Tuning the volume per atom of MnAl6 (Cmcm) by biaxial strain in the (001) plane

Sought: the biaxial strain in the (001) plane at which MnAl6 (Cmcm) has a volume per atom of 15.629 Å³, within 0.020 Å³. Calculated with PBE in VASP. The settings open to calculation are 0, +0.75, +1.5 and +2.25 %, and no others.

The first run, at 0 %, gives 15.343 Å³.

So far the result is too low, and because stretching a crystal usually gives it more volume, the search moves to +1.5 %: 15.642 Å³.

This meets the target within the tolerance. The search ends after two runs.

Exactly 15.629 Å³ lies at about +1.435 %, by interpolation between runs.